# Which of the crystals that contain silicon reaches a given band gap

Which of 11 crystals that contain silicon has a band gap of 2.63 eV, within 0.20 eV? We calculate the band gap with PBE0 in VASP, one candidate after another. We use crystal structures that were relaxed beforehand with r2SCAN. For all candidates, the mean atomic mass is known in advance, as the following table shows.

```
candidate   structure  mean atomic mass (u)
HfSi2GeO8        P3m1                    36
ZrSi2GeO8        P3m1                    29
Cd2SiGeAs4        I-4                    78
CdAg2SiTe4      I-42m                   108
SiSn3O8           R-3                    43
TiSi2GeO8        P3m1                    25
Si7Sn             R3m                    39
HfSi2SnO8          P2                    40
HfSiGeSnO8       Cmmm                    44
SiGe5P8            Pm                    46
HfSiC2           P3m1                    58
```

Earlier results for crystals that contain silicon show that those with a higher mean atomic mass mostly have a smaller band gap. This guides the choice of candidates.

1. Our first calculation, for HfSi2SnO8, gives a band gap of 6.16 eV.
2. The value exceeds the target, so we move to Cd2SiGeAs4, whose mean atomic mass of 78 u is higher. It gives 1.53 eV.
3. This is too low, so we turn to a crystal with a lower mean atomic mass: HfSiC2, with 58 u, which gives 2.63 eV.

The result matches the target within the tolerance, which identifies this crystal as the one sought.